A search over the biaxial strain in the (10-10) plane for a chosen density of Ni6Si2B (P-62m)

For Ni6Si2B (P-62m), the goal is a density of 7.76 g/cm³ within 0.01 g/cm³, and PET-OMAD-S calculations in UPET are used to find the biaxial strain in the (10-10) plane that achieves it. Runs were possible at -0.8, 0, +0.8 and +1.6 % and at no other settings, which limits the question to these points.

A first calculation at +0.8 % gives 7.70 g/cm³.

The value so far was too low. Because stretching a crystal usually lowers its density, the next run used 0 %, which gave 7.76 g/cm³. After two runs, the setting 0 % gives 7.76 g/cm³, which meets the target of 7.76 g/cm³.